We calculate the minimum direct gap of 12 crystals that contain lead one by one with optB88-vdW in SIESTA until one reaches 1.675 eV within 0.050 eV. We use crystal structures that were relaxed beforehand with PBE. The table below lists the known mean atomic mass of every candidate.

| candidate | structure | mean atomic mass (u) |
|---|---|---|
| Si3GeSnPbN8 | Pm | 42 |
| NaPb2IO6 | Fm-3m | 66 |
| LiPb2IO6 | Fm-3m | 64 |
| RbPb2IO6 | Fm-3m | 72 |
| ScTaPb2O6 | Fm-3m | 74 |
| SrSn2PbO6 | I4mm | 63 |
| PbZrO3 | cubic perovskite | 69 |
| WMoPb2O8 | I-4 | 69 |
| KPb2IO6 | Fm-3m | 68 |
| Si2PbC3 | P3m1 | 50 |
| SnPbO3 | cubic perovskite | 75 |
| PbTiO3 | cubic perovskite | 61 |

Earlier results for crystals that contain lead show that those with a higher mean atomic mass mostly have a larger minimum direct gap. This guides the choice of candidates.

1. For the first candidate, KPb2IO6, the calculation yields 2.168 eV.
2. This is too high, so we turn to a crystal with a lower mean atomic mass: PbTiO3, with 61 u, which gives 1.708 eV.

With this value within the tolerance, the search has found its crystal after two runs.